I search for the strain along [111] under uniaxial stress at which the volume per atom of Mo (bcc) comes to 15.367 Å³, accepting a deviation of 0.009 Å³. Each run is a PBEsol calculation in GPAW. The settings available to me are -1.2, 0, +1.2 and +2.4 %, and nothing in between.

A first run at 0 % yields 15.302 Å³. So far the value is too low. From physics, stretching a crystal usually gives it more volume. I therefore continue with +2.4 %, and the result is 15.420 Å³.

I draw a straight line through the last two results. It meets the target near +1.3 %, so I run at +1.2 %, the closest setting, and get 15.366 Å³. This is within the tolerance, so the search ends here after three runs.